Which of 8 crystals that contain mercury has a maximum zone-centre phonon frequency without LO shift of 173 cm⁻¹, to within 8 cm⁻¹? To answer this, the maximum zone-centre phonon frequency without LO shift is calculated candidate by candidate with PBE, using GPAW.

For every candidate the mean atomic mass is known in advance, and it is given in the table below.

```
candidate  structure  mean atomic mass (u)
Hg2SeS          P3m1                128.05
MnHgS2          P3m1                 79.91
HgS2            Pa-3                 88.24
CdHgTeSe        P3m1                129.89
Li2MgHg      Heusler                 59.69
HgAl2Se4      spinel                 81.49
Zn2HgTe2S       P3m1                103.10
Hg2TeSe         P3m1                151.94
```

In earlier results for crystals that contain mercury, those with a higher mean atomic mass have mostly shown a lower maximum zone-centre phonon frequency without LO shift, and the selection of candidates relies on this.

The calculation for Hg2SeS, the first candidate, yields 227 cm⁻¹.

The result is above the target, so we continue with Hg2TeSe, a candidate with a higher mean atomic mass (151.94 u), and obtain 149 cm⁻¹.

To raise the value toward the target, a crystal with a lower mean atomic mass is chosen next: CdHgTeSe, at 129.89 u, which gives 150 cm⁻¹.

In total, three runs were carried out, and the search ends without locating the wanted crystal. From the trend in the results and the guiding rule, its mean atomic mass ought to lie between 128.05 u and 129.89 u, but the remaining candidates all fall outside this window. The nearest value found belongs to CdHgTeSe and amounts to 150 cm⁻¹.